Searching over the biaxial strain in the (0001) plane for a chosen volume per atom of Na2TaNbO6 (R3)

At what biaxial strain in the (0001) plane does Na2TaNbO6 (R3) get a volume per atom of 11.942 Å³, within 0.050 Å³? Calculations with PBE in CP2K answer that. Settings other than -3, -1.5, 0, +1.5 and +3 % could not be run, so only those values are covered.

I began at 0 % and got 12.180 Å³. So far the result is too high, and stretching a crystal usually gives it more volume. That points to -1.5 %, and running it gave 11.921 Å³. That matches 11.942 Å³ within tolerance, so the search is done. Exactly 11.942 Å³ would fall at about -1.38 %, interpolated between the runs.